### The strain normal to the plane of La2ScAlO6 (R-3) as a function of biaxial strain in the (0001) plane: locating a target value

We look for the biaxial strain in the (0001) plane that brings the strain normal to the plane of La2ScAlO6 (R-3) to 1.5 %, allowing a tolerance of 0.1 %. The calculations use PBEsol in VASP. Calculations are available only at -2, -1, +1 and +2 %, so the answer has to be one of these settings.

The search opens with a run at +2 %, which gives −1.3 %. Because a crystal that is stretched in a plane usually gets thinner across it and the current value is too low, the search moves to −1 %. The result there is 0.7 %. From a straight line through the two latest points, the target should lie at roughly −2.2 %. A run at −2 %, the nearest setting to this, yields 1.5 %. This is within the tolerance, so the search ends here.